## A target formation energy among crystals that contain titanium

This part of the data set looks for a crystal among 11 crystals that contain titanium whose formation energy is -1.191 eV/atom, to within 0.070 eV/atom. Candidates are calculated one after the other with PET-OMAD-S in UPET 0.3.1.

Values of the volume per atom for all candidates, taken from earlier calculations, appear in the following table.

```
candidate,structure,volume per atom (Å³)
TiTaMo2,P4/mmm,15.8
TiTaN2,P4/mmm,9.9
TiGa3,I4/mmm,15.2
HfTiB2,Pmn2_1,11.6
Ti2Ge,Fd-3m,17.5
ZrTi3N4,Imma,10.0
Zr3Ti4N7,C2/m,10.4
Ti2TaAl5,Pmm2,15.7
TiTaN2,I4_1/amd,9.9
MgTiAl2N4,P-6m2,10.8
TiTaW2N4,P3m1,11.9
```

In earlier results for crystals that contain titanium, a higher formation energy mostly appears together with a larger volume per atom, and the search used this relation to decide which candidates to calculate.

The search begins with Ti2TaAl5, and the calculation gives -0.355 eV/atom. Being above the target, this calls for a smaller volume per atom. The next candidate is therefore TiTaW2N4, whose volume per atom of 11.9 Å³ leads to -0.696 eV/atom. The result is too high. A crystal with a smaller volume per atom is chosen next, namely TiTaN2 (P4/mmm), with 9.9 Å³, and the calculation gives -1.552 eV/atom. A linear estimate from the last two results suggests a volume per atom of about 10.7 Å³. Among the crystals not yet calculated, MgTiAl2N4 is the closest, at 10.8 Å³, and its result is -1.200 eV/atom. This crystal is the one that was looked for, and the search stopped here.